# Finding the pressure at which ZnTe (zinc blende) reaches a target bulk modulus

To find the pressure that gives ZnTe (zinc blende) a bulk modulus of 70 GPa (within 1 GPa), I ran a series of PBEsol calculations in VASP 6.6.1. Only the following settings can be run: 0, 1.5, 3 and 4.5 GPa.

Starting at 0 GPa, the calculation gives 51 GPa. At an end of the range, the first value was too low. There is nothing further out to try, so the search steps inward to 1.5 GPa, where the value is 58 GPa. The linear estimate from the last two runs is about 4.1 GPa. The nearest setting I can use is 4.5 GPa, and it gives 70 GPa. That falls within the tolerance around the target, which ends the search.